For Zn2HgTe3 (P1), we search for the strain along [001] under uniaxial stress that brings the volume per atom to 27.987 Å³, allowing a deviation of 0.020 Å³. All runs use r2SCAN in the unnamed plane-wave code. Only the following settings are available for runs: -2.4, -1.2, 0, +1.2 and +2.4 %.

The first run, at 0 %, gives 27.806 Å³.

Because stretching a crystal usually gives it more volume, a result that is too low points toward +2.4 %. Running at +2.4 %, we obtain 27.984 Å³.

That is within the tolerance, and the search is complete.